We determine the pressure at which H2C9S2I2N2 (P-1) attains an effective hole mass of 2.116 mₑ to within 0.200 mₑ, using MS1 in VASP 6.6.1. The crystal structures were relaxed beforehand with r2SCAN+rVV10. No setting other than 0, 2, 4 and 6 GPa can be sampled.

Starting from 0 GPa, the calculation gives 4.274 mₑ.

The opening run at the edge of the range produced a value that is too high. With one side excluded, the search continues at 4 GPa, which yields 1.491 mₑ.

As the target falls between the values at 0 GPa and 4 GPa, we try 2 GPa, which gives 2.205 mₑ.

This value falls inside the tolerance, which concludes the search.

An interpolation between runs gives about 2.25 GPa for exactly 2.116 mₑ.